The task is to find the share of Cl replaced by I that brings the maximum zone-centre vibration frequency of BaCl2 (Pnma) to 213 cm⁻¹, within 1 cm⁻¹. Each run is a calculation with LDA in the unnamed code. The choice of setting is limited. A run can be made at 0, 12.5, 62.5, 87.5 and 100 % only.

The first setting is 87.5 %. It gives 146 cm⁻¹. The value is too low, but one run gives no direction. A further run at 62.5 % is needed. It yields 192 cm⁻¹. The step was in the right direction but too small. The next setting is 0 %. There the value is 216 cm⁻¹. On a linear estimate, the target lies at about 8 %. The nearest setting we can use is 12.5 %. There the value is 213 cm⁻¹. That value falls within the tolerance, and the search stops here.